The question considered here is which biaxial strain in the (10-10) plane brings the volume per atom of AuPd (R-3m) to 15.66 Å³, to within 0.01 Å³. It is answered by calculations in VASP 6.6.1 with PBEsol. Runs were possible at -1.5, -1, -0.5 and 0 % only, and the discussion below is confined to these settings.

Beginning at -1 %, the first run returns 15.60 Å³. At -0.5 %, the calculation gives 15.66 Å³. This setting was selected because the preceding value was too low and because stretching a crystal usually gives it more volume. This lies within the tolerance, and the search therefore ends after two runs.